### Finding a target shear modulus among crystals that contain tantalum

The task is to find which of 9 crystals that contain tantalum has a shear modulus of 68.46 GPa, within 4.00 GPa. We calculate the shear modulus one candidate at a time with MACE-MPA-0 in MACE. We already know the volume per atom of each candidate from earlier calculations, listed here.

```
candidate    structure  volume per atom (Å³)
TaRuW             Amm2                15.981
Ti2TaAl3Co6       Pmm2                12.773
HfTiTaN3         P-3m1                10.684
YTaO4             P2_1                12.300
Ta3Nb3As2P4         Cm                16.163
TaVCo6            Cmme                11.762
HfTa2MoC4          R3m                11.253
TaMo3N4          P-3m1                10.204
Ta2NbN3           Amm2                10.888
```

For crystals that contain tantalum, earlier results link a larger volume per atom to a lower shear modulus in most cases, and the search follows this trend.

The first calculation, for HfTiTaN3, returns a shear modulus of 108.73 GPa. That is too high, so the next candidate has a larger volume per atom: YTaO4, at 12.300 Å³. It gives 76.67 GPa. From the last two results, a linear estimate gives a volume per atom of about 12.714 Å³. The closest candidate left is Ti2TaAl3Co6 (12.773 Å³), which gives 66.62 GPa. The result lies within the tolerance, so this is the crystal we look for, found after three runs.